The task was to set the share of As replaced by Sb so that ZnGaAsS (R3m) had a lattice parameter c of 19.833 Å, within 0.040 Å. Calculations with r2SCAN+D3(BJ)-ATM in the unnamed plane-wave code answered it. We could run the calculations at 0, 33.3, 66.7 and 100 % and at no other settings.

We started at 66.7 %. The result was 19.575 Å. That was too low. One run did not show which way to go, so we tried 100 %. It gave 19.830 Å. The target was 19.833 Å, and this result fell within the tolerance. The search ended.